Question: at which share of Na replaced by Li does the volume per atom of NaI (rock salt) reach 31.344 Å³, within 0.400 Å³? Calculations with PBEsol in the unnamed code answer it. Runs are possible only at 0, 25, 75 and 100 %.

The first try uses 0 % and yields 32.819 Å³. The first run sits at an end of the available range, and its value is too high. This leaves settings on one side only. The next run uses 75 % and gives 27.711 Å³. A straight line through the last two runs reaches the target near 22 %. The nearest available setting is 25 %, which gives 31.223 Å³. The value falls within the tolerance. No further run is needed.